At which strain along [001] under uniaxial stress does the minimum direct gap of WO3 (Cmcm) come to 1.16 eV, within 0.02 eV? Calculations with PBE in VASP are used to answer this. Only the settings 0, +1.2, +2.4 and +3.6 % were available for the runs.

The search begins at 0 %, with a result of 1.44 eV.

Starting at the edge of the range produced a result that was too high. The search therefore continues on the one remaining side with +1.2 %, for which the calculation gives 1.30 eV.

From a linear estimate through the last two runs, the target lies near +2.4 %, so the next run is at +2.4 %, the closest setting available. It gives 1.17 eV.

That result lies close enough to 1.16 eV, so no further run is needed.